# Finding the share of P replaced by Sb at which InP (zinc blende) reaches a given lattice parameter a

The target is a lattice parameter a of 6.52 Å for InP (zinc blende), within 0.03 Å, and the setting to find is the share of P replaced by Sb. The runs used PBEsol in the unnamed code. The available settings for runs are 0, 25, 50, 75 and 100 %, and no others.

I started at 75 %, which gives 6.36 Å. The value lies below the target. To learn which way to go, a second run was made at 50 %, giving 6.20 Å. The linear estimate from the last two runs is about 100 %. The closest setting available is 100 %, giving 6.52 Å. That is within the tolerance of the target, so the search ends here.